**Screening crystals of two elements for a target density**

The task is to find which of 12 crystals of two elements has a density of 8.72 g/cm³, within 0.40 g/cm³. The density is calculated for one candidate at a time with LDA in VASP. The following table lists the mean atomic mass, already known, for each candidate.

| candidate | structure | mean atomic mass (u) |
|---|---|---|
| Na3Lu | Cu3Au type | 61.0 |
| SiC | P6_3mc | 20.0 |
| TlS | rock salt | 118.2 |
| In2Au | antifluorite | 142.2 |
| HgPt3 | Cu3Au type | 196.5 |
| YSb | rock salt | 105.3 |
| RbAu5 | P6/mmm | 178.4 |
| Al2Cu | P4/mmm | 39.2 |
| MnZn3 | Cu3Au type | 62.8 |
| Ca3Lu | Cu3Au type | 73.8 |
| FeAs | rock salt | 65.4 |
| HfO2 | P4_2/nmc | 70.2 |

Earlier results for crystals of two elements show that those with a higher mean atomic mass mostly have a higher density. This guides the choice of candidates.

The first candidate is YSb, with a calculated density of 6.28 g/cm³. Since the value falls short of the target, the search moves to a higher mean atomic mass and takes In2Au (142.2 u). Its result is 10.46 g/cm³. From the last two results, a linear estimate locates the target at a mean atomic mass of about 126.8 u. TlS, at 118.2 u, is the closest candidate left and gives 8.58 g/cm³. This meets the target within the tolerance, and the crystal sought is thus identified.